# Searching crystals of two elements for a wanted density

Target: a density of 11.5 g/cm³, within 0.3 g/cm³, among 9 crystals of two elements. Each candidate is calculated separately with HSE12 in VASP. Each candidate's mean atomic mass is already available. The list:

| candidate | mean atomic mass (u) |
|---|---|
| InSb (wurtzite) | 118.29 |
| ScN (rock salt) | 29.48 |
| TiPt (CsCl type) | 121.47 |
| CdTe (wurtzite) | 120.00 |
| AlN (rock salt) | 20.49 |
| HgTe (wurtzite) | 164.09 |
| AuSn (CsCl type) | 157.84 |
| HfSe (WC type) | 128.73 |
| TiSe (WC type) | 63.42 |

The choice leans on earlier results for crystals of two elements, where a higher mean atomic mass has mostly meant a higher density.

Starting with AuSn, the calculated density is 12.1 g/cm³.

That's too high, so next is a crystal with a lower mean atomic mass: HfSe, at 128.73 u. It gives 11.4 g/cm³.

This result fits, so this crystal is the answer and the search ends.